The task is to determine the pressure that brings the lattice parameter a of TiAu (CsCl type) to 3.2082 Å within 0.0020 Å. All runs use r2SCAN in VASP 6.6.1. Only the settings 0, 2.5, 5 and 7.5 GPa can be run.

At 2.5 GPa, the first result is 3.2409 Å.
Pressure usually shortens the lattice parameters. With the value too high, this points to 7.5 GPa as the next setting. Result: 3.2095 Å.
This satisfies the tolerance, so no further runs are needed. Total: two runs.